**Which of the crystals of space group R-3c has the wanted mean nearest-neighbour distance**

This section describes a search among 10 crystals of space group R-3c for a mean nearest-neighbour distance of 1.9285 Å, allowing 0.0500 Å. Candidates are calculated one at a time with PET-OMAD-S in UPET. Before the search begins, the mean atomic mass is known for all candidates. The values are listed below.

\begin{tabular}{lr}
\hline
candidate & mean atomic mass (u) \\
\hline
LiNbO3 & 29.57 \\
Ga2O3 & 37.49 \\
Y2Se3 & 82.95 \\
LuBS3 & 56.39 \\
ZnCO3 & 25.08 \\
Mo2O3 & 47.98 \\
In2O3 & 55.53 \\
GaBO3 & 25.71 \\
Al5W & 53.12 \\
Al5Mo & 38.48 \\
\hline
\end{tabular}

Earlier results for crystals of space group R-3c show that those with a higher mean atomic mass mostly have a larger mean nearest-neighbour distance. We use this to guide the choice among the candidates. The search opens with Al5Mo, which gives 2.7045 Å. This is too high, so the next candidate should have a lower mean atomic mass. We take ZnCO3, with a mean atomic mass of 25.08 u, and obtain 1.4533 Å. A straight line through the last two results puts the target at a mean atomic mass of about 30.17 u. Of the candidates left, LiNbO3 comes nearest, at 29.57 u, and it gives 1.9669 Å. The value for LiNbO3, 1.9669 Å, meets the target of 1.9285 Å. In total, three runs were needed.